**Matching a target surface energy within films that contain zinc**

Target: a surface energy of 0.79 J/m², within 0.03 J/m², among 12 films that contain zinc. Candidates are computed in turn with CHGNet 0.3.0 in the chgnet package. From earlier calculations, the candidates have the following mean nearest-neighbour distances:

| candidate | crystal structure | film | mean nearest-neighbour distance (Å) |
|---|---|---|---|
| ZnBeO2(110) | I-42d | 6.0 Å | 1.68 |
| Zn2SeS(11-20) | R3m | 5.8 Å | 2.34 |
| ZnSe(10-10) | wurtzite | 3.5 Å | 2.40 |
| La2ZnNiO6(11-20) | R-3 | 11.0 Å | 2.01 |
| Mg2ZnO3(10-10) | P-3m1 | 10.4 Å | 2.01 |
| ZnTe(110) | zinc blende | 13.1 Å | 2.64 |
| ZnWO4(010) | P2/c | 11.4 Å | 1.90 |
| Zn2BeTeSe2(11-20) | P3m1 | 6.0 Å | 2.33 |
| Mg2Zn2CdTe5(010) | Imm2 | 8.9 Å | 2.69 |
| ZnCd3Se2S2(010) | Cm | 6.3 Å | 2.46 |
| Zn2CdS3(100) | I-4m2 | 7.9 Å | 2.35 |
| Mg3ZnCd2Te6(010) | Cm | 13.6 Å | 2.74 |

Among films that contain zinc, those whose mean nearest-neighbour distance is larger have mostly shown a lower surface energy in earlier results. The search uses this as a guide.

ZnTe(110) comes first. Its surface energy is 0.09 J/m². The result is too low. Next comes Zn2BeTeSe2(11-20), whose mean nearest-neighbour distance is smaller (2.33 Å). It gives 0.27 J/m². To go up, the next choice is La2ZnNiO6(11-20), whose mean nearest-neighbour distance of 2.01 Å is smaller. It gives 0.67 J/m². A straight line through the two latest results reaches the target at a mean nearest-neighbour distance of about 1.91 Å. Next is ZnWO4(010), the closest left at 1.90 Å, giving 0.29 J/m². ZnWO4(010) breaks the rule of thumb and moves away from the target. Since mean nearest-neighbour distance is not all that counts, the search goes on. Since the result falls short of the target, the next candidate is chosen with a smaller mean nearest-neighbour distance. This is ZnBeO2(110), with a mean nearest-neighbour distance of 1.68 Å, and its calculation yields 0.81 J/m². The result meets the target of 0.79 J/m², which ends the search with this crystal.